The share of Li replaced by Na at which Li8HfO6 (R-3) has a Debye temperature of 446.1 K (tolerance 6.0 K) is determined from a series of SevenNet-0 calculations with SevenNet. Calculations are available only at 12.5, 62.5, 75 and 100 %.

The search begins at 100 % with a result of 374.7 K. Run 1 was placed at a boundary setting and returned a value below the target. All remaining candidates lie on one side of it. The next run, at 62.5 %, returned 442.6 K. This satisfies the tolerance for the target value 446.1 K, and the search ends after two runs.